Goal of this workflow: among 14 crystals that contain zirconium, find one whose mean nearest-neighbour distance is within 0.04 Å of 3.18 Å. The candidates are calculated one at a time in GPAW 26.7.0 at the PBE level.

The following table gives the mean atomic mass of each candidate, known before the search starts.

<table>
<tr><th>candidate</th><th>structure</th><th>mean atomic mass (u)</th></tr>
<tr><td>ZrNbPb2O6</td><td>Fm-3m</td><td>69.5</td></tr>
<tr><td>ZrPbSeO2</td><td>P4/mmm</td><td>81.9</td></tr>
<tr><td>Zr2Ge2PI</td><td>P4mm</td><td>80.9</td></tr>
<tr><td>ZrTaC2</td><td>P4/mmm</td><td>74.0</td></tr>
<tr><td>ZrTiSn2O6</td><td>Pmm2</td><td>47.3</td></tr>
<tr><td>CaLu2ZrCu4</td><td>R-3m</td><td>91.9</td></tr>
<tr><td>ZrSiGe2O8</td><td>Immm</td><td>32.7</td></tr>
<tr><td>Zr2HfTiO8</td><td>P1</td><td>44.7</td></tr>
<tr><td>ZrPb3</td><td>I4/mmm</td><td>178.2</td></tr>
<tr><td>ZrNiF6</td><td>Fm-3m</td><td>33.0</td></tr>
<tr><td>ZrTa2Co8Ir</td><td>Cm</td><td>93.1</td></tr>
<tr><td>ZrCdB2O6</td><td>R-3</td><td>32.1</td></tr>
<tr><td>ZrTaAlC</td><td>P3m1</td><td>77.8</td></tr>
<tr><td>Zr2HfSiO8</td><td>P-4m2</td><td>43.1</td></tr>
</table>

Among crystals that contain zirconium, a higher mean atomic mass has mostly gone with a larger mean nearest-neighbour distance in earlier results, and the search uses this to choose candidates.

To begin, we calculate ZrCdB2O6 and obtain 1.56 Å.

Too low, so we pick a candidate with a higher mean atomic mass. ZrPb3 has 178.2 u and gives 3.20 Å.

This crystal meets the target within the tolerance. The search took two runs in total.